**A target formation energy among crystals that contain titanium**

We searched 10 crystals that contain titanium for a formation energy of -1.361 eV/atom within 0.100 eV/atom, calculating one candidate at a time with PBE in CP2K 2026.2.

From earlier calculations, the candidates have the following mean nearest-neighbour distances:

```
candidate   structure  mean nearest-neighbour distance (Å)
CaLaTiAlO6      F-43m                                2.067
Ti3CN2           C2/m                                2.125
TiV2W         Heusler                                2.683
TiAl8CuRh2       Cmmm                                2.588
TiW3             P2/m                                2.721
HfTiPb2O6        I4mm                                2.074
Ti2CN          P4/mmm                                2.146
Ti3MoN2          Imm2                                2.028
HfTiW2Si4          Pm                                2.550
HfTi2PbS6      P4/mmm                                2.544
```

The choice is guided by earlier results for crystals that contain titanium: where the mean nearest-neighbour distance is larger, the formation energy is mostly higher. The first candidate is CaLaTiAlO6, with a formation energy of -3.162 eV/atom. Too low. Next is HfTiW2Si4, with the larger mean nearest-neighbour distance of 2.550 Å, giving -0.369 eV/atom. Too high. Next is Ti2CN, with the smaller mean nearest-neighbour distance of 2.146 Å, giving -1.392 eV/atom. This lies close enough to the target of -1.361 eV/atom, which makes this crystal the answer.